### Setting the density of states near the Fermi level of SrPt2 (cubic Laves) by means of the share of Pt replaced by Pd

I searched for the share of Pt replaced by Pd at which the calculated density of states near the Fermi level of SrPt2 (cubic Laves) equals 0.458 states/eV per atom within 0.007 states/eV per atom. All runs used r2SCAN in VASP. I could run the calculations only at the following settings: 0, 25, 50, 75 and 100 %.

My first calculation was made at 50 % and gave 0.471 states/eV per atom. Too high a value and no indication of direction led to a second run, at 0 %, which yielded 0.529 states/eV per atom. Moving in that direction increased the distance from the target, so the next setting was 75 %, on the other side. It gave 0.435 states/eV per atom. The search ended without a match. The target of 0.458 states/eV per atom falls between the results for the neighbouring settings 50 % and 75 %, but both lie outside the tolerance. I report 50 % as the closest, at 0.471 states/eV per atom, and linear interpolation places the target near 59 %.